At which strain along [100] under uniaxial stress does the band gap of Si3Ge3N8 (Imm2) reach 3.76 eV, within 0.01 eV? This is answered here by calculations with GLLB-SC in GPAW 26.7.0. The crystal structures were relaxed beforehand with PBE, a different method from the one used for the values here. For this question, results exist at 0, +0.75, +1.5 and +2.25 % only.

The first run, at 0 %, gives 3.81 eV.
The search began at one boundary of the settings, where the value proved too high. Moving to the only side left, it tries +1.5 % and finds 3.71 eV.
A straight line through the last two runs reaches the target at about +0.75 %. The nearest available setting is +0.75 %, which gives 3.75 eV.
The value is within the tolerance, which completes the search after three runs.